## Tuning the mean nearest-neighbour distance of Fe3O4 (Fd-3m) by varying the biaxial strain in the (110) plane

We sought the biaxial strain in the (110) plane at which the mean nearest-neighbour distance of Fe3O4 (Fd-3m) reaches 1.905 Å, within 0.001 Å. The mean nearest-neighbour distance was calculated with PBEsol in VASP. Only -1.6, -0.8, 0, +0.8 and +1.6 % are available as settings for the runs.

The run at 0 % gives 1.912 Å. The current result is too high. Because stretching a crystal usually moves its atoms apart, the search moved to -1.6 %, which gave 1.905 Å. This lies within the tolerance, which ends the search after two runs.